Which of the crystals of space group P6_3mc has the wanted maximum zone-centre phonon frequency without LO shift

The task is to find, among 9 crystals of space group P6_3mc, a crystal with a maximum zone-centre phonon frequency without LO shift of 775.19 cm⁻¹, give or take 20.00 cm⁻¹. We compute the candidates one by one with PBEsol in the unnamed plane-wave code.

Earlier calculations give the volume per atom of each candidate. They are listed below.

```
candidate  volume per atom (Å³)
Al2BN3                    8.988
ScAuC                    14.399
NbBC2                    10.096
TaBC2                    10.298
CuS                      16.836
WSiC2                    11.530
SnC                      15.923
TiAlWC                   13.149
VBC2                      8.771
```

In crystals of space group P6_3mc, a lower maximum zone-centre phonon frequency without LO shift mostly goes with a larger volume per atom, according to earlier results. This guides the search.

The first candidate is CuS. Its maximum zone-centre phonon frequency without LO shift comes out as 332.86 cm⁻¹. The value is below the target. We move to a smaller volume per atom and try WSiC2 (11.530 Å³), which gives 781.31 cm⁻¹. That is the crystal we were after. The search ends.